Finding the pressure that gives MgGeN2 (P3m1) a desired volume per atom

For MgGeN2 (P3m1), we searched for the pressure that brings the volume per atom to 12.036 Å³, allowing a deviation of 0.040 Å³, using PET-OMat-S as implemented in UPET 0.3.1. Runs are available at 0, 2, 4, 6 and 8 GPa and at no other settings.

At 2 GPa, the starting point, the result is 12.145 Å³.

The value so far is too high. Since pressure lowers the volume per atom, the next run moved to 4 GPa, which gave 11.969 Å³.

The search ends without a match. Settings 2 GPa and 4 GPa are neighbours, and their results bracket the target of 12.036 Å³ without either falling within the tolerance. The closest is 4 GPa, with 11.969 Å³. Interpolating linearly between them puts the target at roughly 3.2 GPa.